Which of 16 crystals that contain carbon has a density of 6.2 g/cm³, within 0.2 g/cm³? We calculate the density one candidate at a time with MACE-MPA-0+D3(BJ) in MACE.

The table below lists the mean atomic mass of each candidate, which is already known.

```
candidate,structure,mean atomic mass (u)
Si7PbC8,P3m1,31
CO2,P3_121,15
H7C11N,P2_1/c,8
La4C4SO3,Cm,57
HfC,zinc blende,95
CO2,Ima2,15
Sn2CO2,I-4m2,56
TiSi4C5,R3m,22
SrC2,I4/mmm,37
HfSiC2,Cm,58
YAlCO,P6_3mc,36
NbAlC2,P6_3mc,36
Se2C,R-3c,57
Li2Mg2CO,R3m,15
GeCO4,C2,25
SiSnC2,P6_3mc,43
```

The choice follows a trend from earlier results for crystals that contain carbon: where the mean atomic mass is higher, the density is mostly higher. The search begins with GeCO4. Its density is 2.9 g/cm³. The result is too low, so we move to a crystal with a higher mean atomic mass: HfSiC2, with 58 u. It gives 7.3 g/cm³. The linear estimate through the last two points is a mean atomic mass of 50 u. The nearest candidate still open is Sn2CO2, with 56 u. The result is 6.3 g/cm³. This crystal is the one the search looks for, so it ends here.